### Finding the right thickness of a film with (001) faces for a chosen density of states near the Fermi level in ZrPt (Cmcm)

At which thickness of a film with (001) faces does the density of states near the Fermi level of ZrPt (Cmcm) reach 0.696 states/eV per atom, to within 0.010 states/eV per atom? Calculations with PBEsol in SIESTA can answer that. Runs are possible at 6.4, 8.5, 10.7 and 12.8 Å, and at no other settings.

To begin with, a calculation at 8.5 Å yields 0.766 states/eV per atom. Too high, then. To learn which way the value moves, a second calculation at 6.4 Å follows, and it yields 0.892 states/eV per atom.

Moving that way only made things worse. On the other side, at 10.7 Å, the value is 0.757 states/eV per atom. Heading the right way but not yet there, the next calculation goes on to 12.8 Å. It returns 0.697 states/eV per atom. That is within the tolerance, so the search ends after four runs.